For In2Ag (I4/mcm), the question was at which share of Ag replaced by Ni its lattice parameter a would equal 6.91 Å, within 0.03 Å. It was answered with PBE calculations run in the unnamed code. The calculations could be set up only at the following settings: 0, 25, 50, 75 and 100 %.

A first run was made at 50 %, giving 6.74 Å. Since the result was too low and a single run did not show the direction, 25 % was tried next. The value there was 6.86 Å. The direction was right, but the target was not yet reached, so 0 % came next and gave 7.01 Å. No setting met the target. The target of 6.91 Å lay between the results for the neighbouring settings 0 % and 25 %, but neither result was within the tolerance. The closest was 25 %, with 6.86 Å. A straight line between the two results reaches the target at about 17 %.